# Searching crystals of space group P6_3/m for a crystal of given maximum zone-centre phonon frequency without LO shift

I looked for a crystal among 9 crystals of space group P6_3/m whose maximum zone-centre phonon frequency without LO shift is 288 cm⁻¹ to within 20 cm⁻¹, computing one at a time with PET-OMat-S in UPET 0.3.1.

The bulk modulus of every candidate is already known from previous calculations:

```
candidate,bulk modulus (GPa)
Si3Sb4,34.5
Si3As4,49.0
Sn3P4,35.7
Sn3N4,109.6
Ge3Sb4,25.6
TlFe3Se3,26.1
TlFe3S3,11.1
Si3P4,76.0
Si3N4,231.2
```

Among crystals of space group P6_3/m, those with a higher bulk modulus have mostly had a higher maximum zone-centre phonon frequency without LO shift in earlier results. That guides which candidate to try. I started with Si3As4. Its maximum zone-centre phonon frequency without LO shift comes out as 389 cm⁻¹. Too high. A lower bulk modulus should help, so TlFe3Se3 (26.1 GPa) comes next and yields 285 cm⁻¹. So this one matches 288 cm⁻¹, and the search ends here.